We search 13 crystals with the wurtzite structure for a band gap of 1.17 eV, within 0.20 eV. Each candidate is calculated in turn with PBE in FLEUR MaX-R8.1. All structures were first relaxed with PBEsol. The calculations here used those structures.

For all candidates, the mean atomic mass is known in advance. It is given below.

| candidate | mean atomic mass (u) |
|---|---|
| BAs | 42.87 |
| BN | 12.41 |
| SiGe | 50.36 |
| InN | 64.41 |
| AlSb | 74.37 |
| LiI | 66.92 |
| AlN | 20.49 |
| WN | 98.92 |
| GaN | 41.87 |
| HgS | 116.33 |
| AgH | 54.44 |
| MgO | 20.15 |
| AlP | 28.98 |

For crystals with the wurtzite structure, a higher mean atomic mass mostly goes with a smaller band gap. The search uses this trend to pick candidates. First comes AlN. Its result is 4.18 eV. The value exceeds the target. A higher mean atomic mass is called for. AlSb has 74.37 u and gives 1.02 eV. This is the crystal that was sought.